**Search among crystals that contain aluminium for a given minimum direct gap**

This entry seeks a crystal with a minimum direct gap of 3.47 eV, within 0.10 eV, among 11 crystals that contain aluminium. Each candidate is calculated in turn with evGW0@r2SCAN, using VASP 6.6.1. The crystal structures had previously been relaxed with HSE06.

The mean atomic mass of each candidate is already known and is listed below.

```
candidate,structure,mean atomic mass (u)
GaAlAs2,P3m1,62
Al2CuAsSe2,I-4m2,58
Al2Ru,Fddd,52
ZnAl4As4Se,R3m,55
La2ScAlO6,C2/m,45
AlGa4InN6,Cmmm,42
AlSb,zinc blende,74
Al2CuAsS2,I-4m2,43
Sc3Al4GaN8,Cm,27
Al2CuAsTe2,I-4m2,75
AlAgS2,I-42d,50
```

Within crystals that contain aluminium, earlier work shows that a smaller minimum direct gap is mostly found together with a higher mean atomic mass, and candidates are chosen accordingly. Starting with ZnAl4As4Se, one obtains 2.81 eV. The result falls short of the target. The next candidate is therefore AlAgS2, whose mean atomic mass is lower at 50 u, and it yields 3.43 eV. The result falls within the tolerance of the target, so this is the crystal being sought.